A search for volume per atom among crystals that contain indium

Among 13 crystals that contain indium, which one reaches a volume per atom of 30.2 Å³, within 0.9 Å³? Calculations with rev-vdW-DF2 in CP2K go through them one at a time. Each candidate's mean atomic mass is already available. Here they are.

```
candidate	structure	mean atomic mass (u)
InAu2	I4/mmm	169.59
In2Sb2Te3Se3	Cm	109.29
Al2In2SbP3	Cmm2	62.29
ZnIn2Te4	I-4	115.06
In2B2AsN3	Cm	46.03
GaIn3N4	R-3m	58.78
In2B2SbN3	Cm	51.88
LiInSeS	I2_12_12_1	58.20
In5As3P2	R3m	86.08
Y3Al2InN6	P31m	43.30
ZnIn2Ag	Heusler	100.72
In2B2PN3	Cm	40.53
AlIn4Sb5	R3m	109.51
```

In earlier results for crystals that contain indium, a larger volume per atom mostly came with a higher mean atomic mass, so the mean atomic mass serves as a guide. Candidate one is In2B2SbN3, and it gives 16.0 Å³. The result is below the target. Moving to a higher mean atomic mass, we try ZnIn2Te4 (115.06 u), which gives 34.6 Å³. Joining the last two results with a straight line suggests a mean atomic mass near 100.11 u. Among those left, ZnIn2Ag is nearest with 100.72 u. It comes out at 21.8 Å³. By a straight line through the two latest points, the target corresponds to a mean atomic mass of about 110.13 u. We pick AlIn4Sb5, at 109.51 u, and get 35.3 Å³. Using a linear estimate, a mean atomic mass of about 106.19 u should hit the target. The best match left is In2Sb2Te3Se3, with 109.29 u, and its result is 29.9 Å³. That is a match, which ends the search after five runs.